### Finding the biaxial strain in the (10-10) plane at which CoAg2GeO4 (P-3m1) reached a chosen volume per atom

In this example we wanted to know at which biaxial strain in the (10-10) plane the volume per atom of CoAg2GeO4 (P-3m1) reached 12.6 Å³, within 0.1 Å³. We answered this with PBE+D3(BJ) calculations in VASP 6.6.1. We could only run calculations at -1, 0, +1 and +2 %, so we limited the search to these settings.

We began with a run at 0 %, which gave 12.8 Å³. At this point the value was too high. We knew that stretching a crystal usually gives it more volume, so we chose −1 % as the next setting, on the side that this pointed to. It gave 12.6 Å³. This was within the tolerance, so the search stopped here.